The aim is to find, among 12 crystals that contain gallium, one with a bulk modulus of 183.32 GPa, within 6.00 GPa. Candidates are calculated one after another with SevenNet-l3i5 in SevenNet 0.13.0.

Earlier calculations give the volume per atom for each candidate, as listed below.

| candidate | structure | volume per atom (Å³) |
|---|---|---|
| AlGa2InSb3As | Cm | 29.8 |
| AlGaIn2Te3Se | Immm | 27.9 |
| MgGa3InCdO8 | R3m | 12.0 |
| Al2Ga3InP6 | Pm | 21.7 |
| Ga2InSb3 | Cmc2_1 | 31.9 |
| AlGa2InO6 | R3 | 10.4 |
| Al2Ga3AsP4 | Imm2 | 21.3 |
| Al2Ga5BiO12 | R3 | 10.4 |
| ScAl2Ga2N5 | R3m | 11.9 |
| VGaGe | Fdd2 | 14.7 |
| GaInSb2 | P-4m2 | 33.1 |
| AlGa5SbN5 | Cm | 14.8 |

In crystals that contain gallium, as earlier results show, the bulk modulus mostly falls as the volume per atom rises: a larger volume per atom goes with a lower bulk modulus. This guides the search.

VGaGe is calculated first. The result is 152.03 GPa. That is too low, so the next candidate has a smaller volume per atom: AlGa2InO6, with 10.4 Å³. It gives 186.73 GPa. This crystal is the one that was looked for, and the search ends after two runs.